Among 12 films with (11-20) faces, I looked for an electron affinity of 3.95 eV to within 0.06 eV, calculating one candidate at a time with PBE in GPAW.

The table below lists the mean nearest-neighbour distance for every candidate, taken from earlier calculations.

```
candidate,crystal structure,film,mean nearest-neighbour distance (Å)
NaYS2(11-20),R-3m,8.0 Å,2.6649
Ge3C(11-20),P6_3mc,3.7 Å,2.0293
Al3Ga2SbAs4(11-20),R3m,8.3 Å,2.4921
MgSnAs2(11-20),R3m,8.6 Å,2.5800
GaCuAsBr(11-20),R3m,6.1 Å,2.4021
Al3SbAsP(11-20),P3m1,6.2 Å,2.4516
CdSnS3(11-20),R-3,9.9 Å,2.4791
Li2MgGe2Sn(11-20),R3m,4.5 Å,2.6819
Ga3AlAs4(11-20),P3m1,10.1 Å,2.4694
Pb3Te2Se(11-20),P-3m1,4.6 Å,2.9534
ZnCd2S3(11-20),P3m1,4.1 Å,2.3744
GaIn2Sb2As(11-20),P3m1,4.5 Å,2.6399
```

For films with (11-20) faces, earlier results show a clear tendency: a larger mean nearest-neighbour distance mostly comes with a smaller electron affinity. I let this guide the choice.

I began with ZnCd2S3(11-20) and got 3.81 eV. The result is below the target, so I picked Ge3C(11-20), whose mean nearest-neighbour distance is smaller at 2.0293 Å. It gives 3.93 eV. With this, the search is over: this crystal is the one I was after.